The aim here is to find the biaxial strain in its plane at which the film height of CrGeTe3 (single layer) reaches 3.37 Å, to within 0.01 Å. This was done with calculations using TPSS in VASP 6.6.1. It should be said that runs could only be carried out at 0, +1.2, +2.4 and +3.6 %, and no intermediate settings were considered.

The first run, at +1.2 %, gives 3.41 Å.

Since this is too high and a single run gives no direction, a second run followed at +2.4 %, giving 3.37 Å. The result is within the tolerance of the target, so the search finished after two runs.